Pressure required for a given lattice parameter b of Sb4Te3S3 (Immm)

This entry determines the pressure at which the lattice parameter b of Sb4Te3S3 (Immm) reaches 5.8684 Å, within 0.0100 Å, using LDA calculations in VASP. The data cover the settings 0, 2, 4 and 8 GPa and no others.

The search begins at 0 GPa, with a result of 5.9281 Å. It is known that pressure usually shortens the lattice parameters. With the current value too high, the next run uses 2 GPa and yields 5.8641 Å. Here the result is close enough to 5.8684 Å to fall within the tolerance, which ends the search. An exact value of 5.8684 Å corresponds, by interpolation, to about 1.87 GPa.